A target surface energy among films that contain copper

Among 11 films that contain copper, the task is to identify a crystal whose surface energy equals 1.38 J/m² within 0.04 J/m². Each candidate in turn is calculated with EAM in LAMMPS.

The mean nearest-neighbour distance of each candidate, known from earlier calculations, is listed in the table below.

| candidate | crystal structure | film | mean nearest-neighbour distance (Å) |
|---|---|---|---|
| NiCu6(100) | C2/m | 4.1 Å | 2.4948 |
| Al4NiCu2(11-20) | R3m | 6.9 Å | 2.5923 |
| CuAu(110) | P4/mmm | 10.3 Å | 2.6385 |
| Al2Cu3(001) | C2/m | 8.6 Å | 2.5094 |
| Co2Cu(110) | I4/mmm | 7.2 Å | 2.4853 |
| NiCu5(010) | C2/m | 3.6 Å | 2.5068 |
| Al2Cu2Pt(001) | C2/m | 8.9 Å | 2.5811 |
| Al2NiCuPt(11-20) | P3m1 | 4.1 Å | 2.5437 |
| Ni2Cu5(100) | C2/m | 4.1 Å | 2.5011 |
| Al2CuAg(11-20) | R3m | 5.8 Å | 2.6303 |
| NiCu2Ag(110) | P4mm | 3.8 Å | 2.5086 |

Among films that contain copper, earlier results show that those with a larger mean nearest-neighbour distance mostly have a lower surface energy. This trend guided the choice of candidates. As a starting point, Ni2Cu5(100) is calculated, giving a surface energy of 2.50 J/m². With the result too high, CuAu(110) is chosen next for its larger mean nearest-neighbour distance of 2.6385 Å. It gives 1.42 J/m². With this result the search is complete: this crystal is the one that was looked for, and it took two runs to find it.